This experiment determines, with PBE in VASP, the pressure at which Co2Ge (P6_3/mmc) has a lattice parameter c within 0.0040 Å of 4.9855 Å. Calculations can be carried out at the following settings only: 0, 2, 4, 6 and 8 GPa.

Starting at 0 GPa, the calculation yields 5.0059 Å. The current result is too high. It is known that pressure usually shortens the lattice parameters, so the search moves to 4 GPa, where the value is 4.9681 Å. On a linear estimate the target lies at about 2.2 GPa. Of the settings available, 2 GPa is nearest. It gives 4.9865 Å. The result agrees with the target of 4.9855 Å to within the tolerance, so the search is complete after three runs.